For Na3Sb (P6_3/mmc), the aim is to locate the strain along [1-100] under uniaxial stress at which the band gap equals 0.909 eV within 0.004 eV. The runs below were done with r2SCAN in VASP. For this question the available runs cover 0, +1, +2 and +3 % only.

A first calculation at 0 % returns 0.996 eV. Too high at the extreme setting, so the next run moves inward. At +2 % the result is 0.934 eV. A straight line through the last two runs reaches the target at about +2.8 %. The nearest available setting is +3 %, which gives 0.907 eV. The value is close enough to the target of 0.909 eV, which ends the search after three runs.